# The biaxial strain in the (0001) plane that gives Al2InP3 (P3m1) a chosen band gap

At what biaxial strain in the (0001) plane does Al2InP3 (P3m1) have a band gap of 1.038 eV, within 0.020 eV? PBEsol runs in the unnamed code are used to find out. The available settings are -3.6, -2.4, -1.2 and 0 %, and nothing in between can be run.

Run one: 0 %, giving 1.169 eV.

Already at an end of the range, the first run gave a value that is too high. That leaves settings on one side only. Next is −1.2 %, which gives 1.038 eV.

Close enough to 1.038 eV. The search stops after two runs.